Among 14 crystals that contain sulfur, one with a longitudinal speed of sound of 2.8 km/s is wanted, to within 0.1 km/s. The longitudinal speed of sound is obtained for each candidate in turn with MACE-MPA-0, using MACE. Earlier calculations provide the volume per atom of every candidate, as listed in the following table.

| candidate | structure | volume per atom (Å³) |
|---|---|---|
| VTl3Se3S | R3m | 29.056 |
| CdPbS2 | P4/mmm | 24.058 |
| MgS | rock salt | 17.726 |
| MgZn4S3O2 | Imm2 | 16.871 |
| Hg6TeSe4S | P3m1 | 31.392 |
| SnPbSeS | R3m | 27.608 |
| AlCdS2Cl | P2/m | 23.919 |
| CsCrS2 | R-3m | 22.911 |
| TaRuS4 | P2_1/c | 16.807 |
| Mg2ZnCdSeS3 | Amm2 | 24.059 |
| ScIn3Fe2S8 | R-3m | 21.492 |
| Mg3Se2S | Cmc2_1 | 25.872 |
| Mg4CdS5 | R3m | 23.803 |
| Ba2Ti2S5O | I4/mmm | 21.016 |

Earlier results for crystals that contain sulfur show that those with a larger volume per atom mostly have a lower longitudinal speed of sound. This trend, which holds for crystals that contain sulfur, guides the choice of candidates.

For MgZn4S3O2, the first candidate, the longitudinal speed of sound comes out at 5.5 km/s. The result is above the target, which points to a crystal with a larger volume per atom. Mg3Se2S, whose volume per atom is 25.872 Å³, gives 5.0 km/s. Since the result exceeds the target, Hg6TeSe4S is chosen next for its larger volume per atom of 31.392 Å³. Its value is 2.8 km/s. Being within the tolerance, this crystal satisfies the search, and no further candidates are examined.